This search goes through 11 crystals of space group P4/mmm looking for a density of 10.1 g/cm³, within 0.2 g/cm³. We run TM in VASP on one candidate at a time. For guidance we have the mean atomic mass of all candidates, as follows:

| candidate | mean atomic mass (u) |
|---|---|
| MnZn2 | 61.9 |
| CuPd2Sn | 98.8 |
| AlNi2Cu | 52.0 |
| ZnCo2Si | 52.8 |
| AuPd2Sn | 132.1 |
| LuAl2BiO6 | 53.4 |
| TiAl2Pt | 74.2 |
| LuAl2GaO6 | 39.5 |
| AgPd2Sn | 109.9 |
| TaRuPb2O6 | 79.2 |
| Sr2ZrTiO6 | 41.0 |

We lean on earlier results for crystals of space group P4/mmm, in which a higher mean atomic mass mostly goes together with a higher density. Our first calculation, for ZnCo2Si, gives 8.1 g/cm³. To bring the value up to the target, we chose a crystal with a higher mean atomic mass, namely TaRuPb2O6 at 79.2 u. The result is 10.1 g/cm³. With that, we have found the crystal we wanted, and no further candidates need checking.